## Finding the pressure at which RuPbP2 (R3m) reaches a target change in volume per atom

We look for the pressure that brings the change in volume per atom of RuPbP2 (R3m) to -2.533 % (tolerance 0.300 %), using PBEsol in GPAW. Runs are possible only at 2, 4, 6 and 8 GPa.

We start at 8 GPa and get -8.402 %. The opening run takes an extreme setting. Its value comes out too low, so only the settings on one side stay in play. Next is 6 GPa, which gives -6.522 %.

A straight line through the last two runs reaches the target near 1.8 GPa. The nearest available setting is 2 GPa, which gives -2.336 %. This meets the target of -2.533 % within the tolerance, and the search stops.